Which of 11 crystals of space group I4/mcm reaches a maximum zone-centre phonon frequency without LO shift of 823 cm⁻¹, within 20 cm⁻¹? Each candidate is calculated in turn with MACE-MPA-0 in MACE 0.3.16. Earlier calculations supply the mean nearest-neighbour distance of the candidates, which the table below collects.

<table>
<tr><th>candidate</th><th>mean nearest-neighbour distance (Å)</th></tr>
<tr><td>ScAlO3</td><td>1.9204</td></tr>
<tr><td>CaTiO3</td><td>2.0609</td></tr>
<tr><td>Mg2Ni</td><td>2.6542</td></tr>
<tr><td>LuYO3</td><td>2.1875</td></tr>
<tr><td>SrZrO3</td><td>2.2214</td></tr>
<tr><td>SrHfO3</td><td>2.1971</td></tr>
<tr><td>LaLuO3</td><td>2.2229</td></tr>
<tr><td>Th2Pd</td><td>3.0693</td></tr>
<tr><td>GaInS3</td><td>2.4814</td></tr>
<tr><td>Ta2Si</td><td>2.6105</td></tr>
<tr><td>SrTiO3</td><td>2.1163</td></tr>
</table>

Earlier results for crystals of space group I4/mcm show that those with a larger mean nearest-neighbour distance mostly have a lower maximum zone-centre phonon frequency without LO shift. The choice of candidate follows this rule.

First, SrHfO3 is calculated, giving 787 cm⁻¹. Since the result is too low, LuYO3 is taken next, with its smaller mean nearest-neighbour distance of 2.1875 Å. It gives 824 cm⁻¹. This is the crystal in question, and no further candidates need be examined.